# Biaxial strain in the (001) plane and the volume per atom of MnFe3B4 (Pm)

The aim of this series of runs is to find the biaxial strain in the (001) plane at which the volume per atom of MnFe3B4 (Pm) reaches 7.769 Å³, within 0.010 Å³. Each run is a PBEsol calculation in GPAW. Runs can be carried out at -2, -1, 0, +1 and +2 % and at no other settings.

The search begins at 0 %, where the result is 7.901 Å³.

The result up to here was too high. Given that stretching a crystal usually gives it more volume, the appropriate next setting was -1 %, and it gave 7.832 Å³.

According to a linear estimate based on the last two runs, the target is reached at about -1.9 %. The nearest available setting is -2 %, where the result is 7.765 Å³.

This is within the tolerance of the target, so the search ended here after three runs.